Lattice parameter c of LaLuAl2O6 (P4/mmm) tuned by pressure

The question was at which pressure the lattice parameter c of LaLuAl2O6 (P4/mmm) came to 7.3633 Å, within 0.0050 Å. This was answered by r2SCAN calculations in VASP. Settings available for the runs: 0, 2.5, 5, 7.5 and 10 GPa. Nothing in between could be run.

Started at 0 GPa. Result: 7.4407 Å. Since the value was too high and pressure usually shortens the lattice parameters, the setting was moved to 5 GPa. That run gave 7.3863 Å. A straight line through the last two runs reached the target at about 7.1 GPa. The nearest available setting was 7.5 GPa, which gave 7.3608 Å. This result was close enough to the target of 7.3633 Å, within the tolerance, and the search was finished.